Films with (001) faces that contain iridium: identification of a crystal with a specified density of states near the Fermi level

Target: a density of states near the Fermi level of 1.796 states/eV per atom within 0.030 states/eV per atom, among 8 films with (001) faces that contain iridium. Each candidate was calculated individually with PBEsol using GPAW. Values of the mean nearest-neighbour distance from earlier calculations are collected below for all candidates.

| candidate | crystal structure | film | mean nearest-neighbour distance (Å) |
|---|---|---|---|
| IrSi(001) | Pnma | 9.4 Å | 2.3848 |
| IrO2(001) | – | 10 Å, Ir at the surface | 1.9191 |
| IrW(001) | Pmma | 4.8 Å | 2.6494 |
| NiIrGe(001) | P4/nmm | 6.1 Å | 2.5354 |
| Ir2SnO6(001) | – | 10 Å, Sn at the surface | 1.9589 |
| CoNi2CuIr(001) | – | 12 Å, Ir at the surface | 2.4422 |
| Ba2IrO4(001) | I4/mmm | 13.2 Å | 2.2106 |
| Ir(001) | fcc | 3.8 Å | 2.5774 |

Earlier results for films with (001) faces that contain iridium show that those with a larger mean nearest-neighbour distance mostly have a higher density of states near the Fermi level. This trend guided the choice of candidates.

The first candidate is Ba2IrO4(001), with a density of states near the Fermi level of 0.519 states/eV per atom. The value lies below the target. Ir(001), whose mean nearest-neighbour distance is larger at 2.5774 Å, was calculated next and gives 1.810 states/eV per atom. This crystal is the one sought, and the search ends after two runs.